For H5C9SClO (P-1), the pressure giving a lattice parameter a of 3.976 Å (within 0.020 Å) is determined by a series of MACE-MPA-0+D3(BJ) runs in MACE 0.3.16. Calculations are available for 0, 1, 2, 3 and 4 GPa only.

A first run at 2 GPa gives 3.869 Å. The result is too low, and pressure usually shortens the lattice parameters. The next setting is therefore 0 GPa, for which 4.099 Å is obtained. A straight line through the last two runs reaches the target at about 1.1 GPa. The nearest available setting, 1 GPa, gives 3.989 Å. With this, the tolerance is satisfied. In total, three runs were made.